# The minimum direct gap of Zr3HfO8 (P-4m2) as a function of strain along [110] under uniaxial stress: search for the target value

At which strain along [110] under uniaxial stress does the minimum direct gap of Zr3HfO8 (P-4m2) come to 4.084 eV, within 0.008 eV? This is answered by PBE calculations carried out in Quantum ESPRESSO. Results can be obtained at 0, +0.8, +1.6 and +2.4 % and at no intermediate or additional settings.

The first run, at 0 %, gives 4.130 eV. The opening run at the outermost setting gave too high a value. The search was accordingly continued on the only side left, with +0.8 %, for which 4.101 eV was obtained. From a straight line through the last two results, the target is expected at about +1.27 %. The run at +1.6 %, the nearest possible, gives 4.061 eV. The target of 4.084 eV is bracketed by the adjacent settings +0.8 % and +1.6 %, neither of which is close enough. The best available result is therefore 4.101 eV, from +0.8 %. A straight line between the two results reaches 4.084 eV at approximately +1.14 %.

The table below gives every run described above, in the sequence in which the runs were carried out.

```
strain (%)  minimum direct gap (eV)
0                             4.130
0.8                           4.101
1.6                           4.061
```